### Finding the biaxial strain in the (0001) plane at which Si3Ge2Sn (P3m1) reaches a given density

We wish to determine the biaxial strain in the (0001) plane for which Si3Ge2Sn (P3m1) has a density of 4.086 g/cm³, allowing a tolerance of 0.005 g/cm³. Each trial is a calculation with r2SCAN, carried out in VASP. Calculations are available only at the following settings: -0.5, 0, +0.5 and +1 %.

The first run, at 0 %, gives 4.153 g/cm³.

As the value found so far is too high and stretching a crystal usually lowers its density, the search continues with +1 %. The result at this setting is 4.087 g/cm³.

At +1 % we obtain 4.087 g/cm³, which is within the required tolerance of the target. This concludes the search after two runs.